Task: find which of 8 sheets that contain vanadium had a net spin moment per atom of 0.144 μB, within 0.006 μB. The net spin moment per atom was calculated with LDA (VWN) in FLEUR, one candidate at a time. The calculations started from structures already relaxed with PBE+D3(BJ). The table below records the density of states near the Fermi level of the candidates, taken from earlier calculations.

```
candidate                 form  DOS within 0.2 eV of the Fermi level (states/eV per atom)
TaVTe4                2 layers                                                        0.7
TiVTe4            single layer                                                        0.7
TiVS4             single layer                                                        0.6
VAsBr                 2 layers                                                        1.0
VTe2       parallel, Te over V                                                        0.9
HfVTe4                2 layers                                                        0.6
HfVS4                 2 layers                                                        0.6
VSe2                  4 layers                                                        0.8
```

Guide for the choice: in earlier results for sheets that contain vanadium, those with a higher density of states near the Fermi level mostly had a smaller net spin moment per atom.

The first crystal calculated was HfVTe4, with a result of 0.200 μB. Result too high. Moved to a higher density of states near the Fermi level with TaVTe4 (0.7 states/eV per atom): 0.143 μB. Its result lay within the tolerance, so this was the crystal looked for. The search ended after two runs.